## Ti2CdPb (Pmmm): the biaxial strain in the (001) plane required for a prescribed density

For Ti2CdPb (Pmmm), we searched for the biaxial strain in the (001) plane yielding a density of 9.070 g/cm³ within 0.020 g/cm³, with each run calculated at the PBEsol level in VASP. Runs can be carried out only at -1.5, -0.75, 0, +0.75 and +1.5 %, with no intermediate settings.

Starting at -0.75 %, we obtain 9.189 g/cm³.

It is known that stretching a crystal usually lowers its density. As the value reached so far is too high, the search moves to the side this points to, where +0.75 % gives 9.016 g/cm³.

From a straight line through the last two points, the target should lie at roughly +0.28 %. The run at 0 %, the nearest setting available, yields 9.103 g/cm³.

Neither 0 % nor +0.75 %, which are adjacent among the available settings, brings the result within the tolerance, even though the target of 9.070 g/cm³ lies between their results. The closest is 0 %, with 9.103 g/cm³. On a straight line between the two results, the target would be reached at about +0.28 %.